Here we search for the biaxial strain in the (111) plane that gives AlNi (CsCl type) a density of 6.00 g/cm³, to within 0.01 g/cm³. The calculations are done with PBE, using GPAW. Before we look for an answer, keep in mind that calculations can only be run at a fixed set of settings, namely -1.5, -0.75, 0, +0.75 and +1.5 %.

The search starts at 0 %, where the result is 5.87 g/cm³. Let us use what we know from physics. The current value is too low, and stretching a crystal usually lowers its density. That points us toward -0.75 %, and the calculation gives 5.94 g/cm³.

A linear estimate from the last two runs puts the target at about -1.39 %. The nearest setting we can use is -1.5 %, which gives 6.00 g/cm³. This is close enough to the target of 6.00 g/cm³, so the search ends after three runs.